We search 14 crystals that contain ruthenium for a net spin moment per atom of 0.82 μB, within 0.03 μB, calculating one candidate after another with PBE as implemented in SIESTA. The table below summarizes what earlier calculations give for the density of states near the Fermi level of each candidate.

```
candidate           DOS within 0.2 eV of the Fermi level (states/eV per atom)
LaRu3Sn2 (P6/mmm)                                                        1.14
NiPtRhRu (Pmmm)                                                          1.70
TaRuPb2O6 (P4/mmm)                                                       0.28
IrRu (CsCl type)                                                         1.75
Al3CoCuRu (Amm2)                                                         0.44
Ba2ZrRuO6 (P4/mmm)                                                       0.29
Al2Cu3Ru3 (R-3m)                                                         0.67
SrRu2PbO6 (I-42m)                                                        0.49
NbRuO4 (I-4m2)                                                           0.60
BaSrRuO4 (I4mm)                                                          0.53
Zr2VRu3Si3 (Amm2)                                                        0.63
CoRu (CsCl type)                                                         1.79
CaHfRu2O6 (R32)                                                          0.50
La2AlRuO6 (R-3)                                                          0.47
```

For crystals that contain ruthenium, a higher density of states near the Fermi level has mostly gone along with a larger net spin moment per atom in earlier results. That trend guides which candidate to try. First up is Al3CoCuRu, which gives 0.07 μB. Since the result is below the target, the next candidate should have a higher density of states near the Fermi level. We pick CoRu (1.79 states/eV per atom), which gives 0.89 μB. The last two results, joined by a straight line, suggest a density of states near the Fermi level of about 1.67 states/eV per atom. The closest remaining match is NiPtRhRu, with 1.70 states/eV per atom, giving 0.30 μB. The value falls short, so we move to IrRu, with a higher density of states near the Fermi level of 1.75 states/eV per atom, and obtain 0.62 μB. Taken together, the results and the rule behind the search suggest that the wanted crystal has a density of states near the Fermi level somewhere between 1.75 states/eV per atom and 1.79 states/eV per atom. Among the candidates not yet tried, there is none in that range, and so the search closes without a match. Of everything computed, CoRu's 0.89 μB came nearest.